Which of 10 crystals of two elements has a mean nearest-neighbour distance of 2.1067 Å within 0.0400 Å? The mean nearest-neighbour distance is calculated with PET-MAD-S 1.6 in UPET 0.3.1, one candidate at a time.

Each candidate's mean atomic mass, already known, is listed in the table.

| candidate | mean atomic mass (u) |
|---|---|
| As2O3 (P4_2/mcm) | 40 |
| Cs2S3 (Cmc2_1) | 72 |
| ZnO (P4_2/mnm) | 41 |
| Sc3In (Cu3Au type) | 62 |
| TaNb (Cmmm) | 137 |
| La2O3 (Ia-3) | 65 |
| AuPd3 (Pmm2) | 129 |
| Ga3In5 (Pmmm) | 98 |
| Ti3W4 (Fmmm) | 126 |
| TaMo3 (Fm-3m) | 117 |

Among crystals of two elements, a higher mean atomic mass has mostly gone with a larger mean nearest-neighbour distance in earlier results. The choice is guided by this.

First, Cs2S3 is calculated, giving 2.6301 Å. Since the result is too high, we turn to a lower mean atomic mass and take As2O3 (40 u). It gives 2.1325 Å. This result is within tolerance of the target, so this is the crystal sought.